**Searching crystals that contain nitrogen for a target band gap**

Among 16 crystals that contain nitrogen, the one with a band gap of 0.7 eV, within 0.1 eV, is sought. The band gap is calculated for one candidate at a time, with revPBE in SIESTA. The crystal structures were relaxed beforehand with PBEsol. This is a different method.

For each candidate, the mean atomic mass is known in advance. The values are as follows.

| candidate | structure | mean atomic mass (u) |
|---|---|---|
| Si5GeN8 | I-4 | 23.22 |
| Zr2AlN3 | I4/mmm | 41.91 |
| ScGa4InN6 | Cm | 43.56 |
| AlIn2N3 | Cm | 49.77 |
| Y2Sc2InN5 | Cm | 45.26 |
| Ge2SnN4 | R3m | 45.71 |
| Al7InN8 | P3m1 | 25.98 |
| TaWCN | P4/mmm | 97.70 |
| YSc4In3N8 | Pm | 45.33 |
| Y2Sc2GaN5 | Cm | 40.75 |
| TiMoN2 | P6_3/mmc | 42.96 |
| Hf2NbN3 | Immm | 81.98 |
| AlGa2N3 | Cm | 34.74 |
| Si2N2O | Cmc2_1 | 20.04 |
| Zr5TiN6 | Pmmm | 49.00 |
| Hf2SN2 | P6_3/mmc | 83.41 |

The choice is guided by earlier results for crystals that contain nitrogen. In these, a higher mean atomic mass mostly went with a smaller band gap. First, Al7InN8 is calculated. The result is 1.6 eV. The value is too high. The next candidate, Y2Sc2GaN5, has a higher mean atomic mass (40.75 u). For it, 0.7 eV is obtained. This is the crystal that was looked for, and the search ends.